# Setting the minimum direct gap of Ge2Bi2Te5 (P-3m1) by varying the biaxial strain in the (0001) plane

Calculations with revTPSS in VASP are used to find a biaxial strain in the (0001) plane for Ge2Bi2Te5 (P-3m1). At that setting, the minimum direct gap should equal 0.755 eV within 0.005 eV. Before these calculations, all structures were relaxed with r2SCAN+rVV10. Runs are possible at -1.5, -1, -0.5 and 0 %, and at no other setting.

We begin at 0 %. The result is 0.715 eV.

The value from the first run is too low. That run used the outermost setting, so nothing lies further in that direction. We therefore turn to -0.5 %, and obtain 0.753 eV.

The target of 0.755 eV is thus met. The search required two runs.